This section searches 11 crystals that contain aluminium for a band gap of 1.40 eV, with a tolerance of 0.20 eV. The calculations use TPSS in VASP and proceed candidate by candidate. The structures used here come from an earlier relaxation with PBEsol.

For each candidate, the mean atomic mass is known in advance, as listed below.

| candidate | structure | mean atomic mass (u) |
|---|---|---|
| Al3NiCuPt | P3m1 | 66.4 |
| AlGa7Sb8 | P3m1 | 93.1 |
| Al2GaIn5Sb8 | Cm | 104.5 |
| MnAl5Co2NiPt | Pm | 56.1 |
| Al3InAs4 | R3m | 61.9 |
| Al3Ga2InSb6 | Cm | 88.8 |
| AlBAs2 | P-4m2 | 46.9 |
| AlHO2 | Pmn2_1 | 15.0 |
| AlInB2Sb4 | Cm | 81.3 |
| Al3InO6 | R3 | 29.2 |
| LaYAl2O6 | P-3m1 | 37.8 |

Among crystals that contain aluminium, a higher mean atomic mass has in earlier results mostly gone together with a smaller band gap. The search draws on this tendency. For LaYAl2O6, the first candidate, the calculation yields 3.62 eV. The next candidate, Al3NiCuPt, has a higher mean atomic mass of 66.4 u, since the last result was too high. It gives 0.00 eV. The straight line through the previous two results points to a mean atomic mass of about 55.3 u. The nearest candidate left is MnAl5Co2NiPt, whose mean atomic mass is 56.1 u. The result is 0.00 eV. Too low a result points to a crystal with a lower mean atomic mass. The choice is AlBAs2, with 46.9 u. It yields 0.71 eV. The search ends without a match. On the results so far and the rule that guided the search, the wanted crystal should have a mean atomic mass between 37.8 u and 46.9 u. None of the untried candidates lies in that range. The closest result was that of AlBAs2, at 0.71 eV.